Search over biaxial strain in the (001) plane for a chosen volume per atom of FePt (P4/mmm)

MEAM calculations in LAMMPS are used to find the biaxial strain in the (001) plane at which FePt (P4/mmm) has a volume per atom of 13.358 Å³, to within 0.007 Å³. The available settings are -1.6, -0.8, 0, +0.8 and +1.6 %, and no runs can be made at other values.

At -0.8 % the calculation gives 13.294 Å³. Current value: too low. It is known that stretching a crystal usually gives it more volume. This points to +0.8 % as the next setting, and it gives 13.373 Å³. Between -0.8 % and +0.8 % the result crosses the target. Trying 0 %: 13.337 Å³. Result of the search: no suitable setting. The neighbouring settings 0 % and +0.8 % give results on either side of 13.358 Å³, both outside the tolerance. +0.8 % comes closest, with 13.373 Å³. On a straight line between the two results, 13.358 Å³ is reached at about +0.47 %.